Pressure required for a target lattice parameter c in H3C8NOF2 (P2_1/c)

This search finds the pressure for which H3C8NOF2 (P2_1/c) reaches a lattice parameter c of 10.6221 Å, with a tolerance of 0.0500 Å. Runs use rVV10 in the unnamed plane-wave code. The answer must come from runs at 0, 2, 4 and 6 GPa, since these are the only settings that can be computed.

Starting at 0 GPa gives 11.4059 Å. The value is too high. Since pressure usually shortens the lattice parameters, the next run uses 4 GPa, which gives 10.6065 Å. The target is met within the tolerance, which ends the search. An interpolation between runs puts the exact value of 10.6221 Å near 3.92 GPa.